Finding the biaxial strain in the (001) plane that gives Ge5Sn3C2 (Imm2) the strain normal to the plane we want

To find the biaxial strain in the (001) plane at which the strain normal to the plane of Ge5Sn3C2 (Imm2) comes to -3.55 % (within 0.40 %), I did a series of MACE-MPA-0 calculations with MACE. Keep in mind that the calculations can only be done at -3, -1.5, +1.5 and +3 %.

At +1.5 %, the first result was -1.81 %.

With the current value too high, and given that a crystal that is stretched in a plane usually gets thinner across it, the sensible next step was +3 %. It produced -3.54 %. Since that falls inside the tolerance, no further runs were needed. In total it took two runs.